**Screening crystals of space group Cm for a target Debye temperature**

This section searches 14 crystals of space group Cm for one with a Debye temperature of 248.03 K, within 10.00 K, calculating one candidate at a time with SevenNet-0 in SevenNet 0.13.0.

The mean atomic mass, already known, is listed for each candidate below.

```json
[
  {"candidate": "Hf3Nb3CrN7", "mean atomic mass (u)": 69},
  {"candidate": "Ag2HgSiTe2SeO", "mean atomic mass (u)": 99},
  {"candidate": "CoNi4Pt3Si8", "mean atomic mass (u)": 69},
  {"candidate": "AlGaInAs3", "mean atomic mass (u)": 73},
  {"candidate": "Mg2Zn3O5", "mean atomic mass (u)": 32},
  {"candidate": "Mg5Se2S3", "mean atomic mass (u)": 38},
  {"candidate": "Y2SiGeO7", "mean atomic mass (u)": 36},
  {"candidate": "Ag4GeCS6", "mean atomic mass (u)": 59},
  {"candidate": "ScAlGaInO6", "mean atomic mass (u)": 35},
  {"candidate": "HfGeSn2O8", "mean atomic mass (u)": 51},
  {"candidate": "ScAlGaInSe6", "mean atomic mass (u)": 73},
  {"candidate": "Ge11Sn", "mean atomic mass (u)": 76},
  {"candidate": "AlGa3Bi2As2", "mean atomic mass (u)": 100},
  {"candidate": "ScAlGaInS6", "mean atomic mass (u)": 45}
]
```

Guiding the choice is a trend seen in earlier results for crystals of space group Cm: a higher mean atomic mass mostly goes with a lower Debye temperature.

For Mg5Se2S3, the first candidate, the result is 318.97 K. This is too high, so a crystal with a higher mean atomic mass comes next: HfGeSn2O8, whose mean atomic mass is 51 u. It gives 386.62 K. With HfGeSn2O8, the result moved away from the target, so factors other than the mean atomic mass play a part. The search goes on. For AlGaInAs3, chosen for its higher mean atomic mass of 73 u after a result that was too high, the calculation gives 251.21 K. With this crystal found, the search is complete after three runs.